Calculations with PET-MAD-S 1.6 in UPET 0.3.1 are used to find a suitable strain along [001] under uniaxial stress for SnO2 (rutile). The target is a minimum optical phonon frequency of 122.95 cm⁻¹. The tolerance is 0.90 cm⁻¹. Only the settings -1, -0.5, 0, +0.5 and +1 % are available for runs.

A first calculation is made at 0 %. It returns 114.43 cm⁻¹. Since the value is too low, the setting has to change. Which way to change it is unknown after one run. The run at +1 % gives 122.41 cm⁻¹. This value lies within the tolerance. The search is complete after two runs.